The task is to find, among 9 crystals that contain zinc, one with a band gap of 1.94 eV ± 0.05 eV. Candidates are calculated one after another with HSE06@PBE in GPAW. All calculations start from structures that were relaxed earlier with rev-vdW-DF2.

The mean atomic mass of each candidate is already known and is listed below.

```
candidate  structure  mean atomic mass (u)
ZnSnO2          Pmm2                    54
ZnPbS2           R3m                    84
ZnSnTe2          R3m                   110
ZnGeO2          Pnma                    43
Zn3SeC           R32                    57
ZnGeO2        P4/nmm                    43
ZnO        rock salt                    41
ZnPbSeS       P6_3mc                    96
ZnSn7O8           Cm                    64
```

The choice of candidates is guided by a trend seen in earlier results for crystals that contain zinc: where the mean atomic mass is higher, the band gap is mostly smaller. We start with ZnPbSeS. Its band gap comes out as 1.17 eV. The result lies below the target, which points to a lower mean atomic mass. The next candidate is ZnSn7O8, with 64 u, and it gives 1.18 eV. Since the value is too low, the next crystal should have a lower mean atomic mass. The choice is ZnO, at 41 u, and it yields 2.58 eV. A linear estimate from the last two results places the target near a mean atomic mass of 52 u. The closest remaining candidate is ZnSnO2, with 54 u, which yields 1.94 eV. That is within the tolerance, so this is the crystal the search was meant to find.